This brief records a search for the pressure that brings the Debye temperature of GaSb (zinc blende) to 262.3 K, to within 0.2 K, using PBEsol as implemented in VASP. Results can be obtained at 0, 1, 2, 3 and 4 GPa. Intermediate or additional settings are not available.

Starting at 0 GPa, the value obtained is 254.3 K. An extreme setting was used for the first run, and the resulting value fell short of the target. The remaining settings all lie on one side of it. Of these, 2 GPa came next and gave 261.2 K. Because the previous step fell short, the search proceeds further, to 4 GPa. The value obtained is 262.8 K. On a linear estimate from the last two runs, about 3.4 GPa is required. The run at 3 GPa, closest to this, gives 262.2 K. The value is sufficiently close to the target of 262.3 K, and the search is complete after four runs.

Table of all runs, listed in the order of execution:

| pressure (GPa) | elastic Debye temperature (K) |
|---|---|
| 0 | 254.3 |
| 2 | 261.2 |
| 4 | 262.8 |
| 3 | 262.2 |